Target: a longitudinal speed of sound of 4.902 km/s for SrSe (rock salt), within 0.030 km/s. The setting varied is pressure, and each run uses PBEsol in Quantum ESPRESSO. The choice of setting is confined to 0, 2, 4 and 8 GPa.

A first run at 4 GPa yields 4.628 km/s. The value is too low. With only one run the direction is unknown, so a second run follows at 0 GPa, giving 4.288 km/s.

The straight line through the two most recent runs meets the target at about 7.2 GPa. At 8 GPa, the nearest setting, the result is 4.898 km/s. The result is close enough to the target, and no further runs are needed.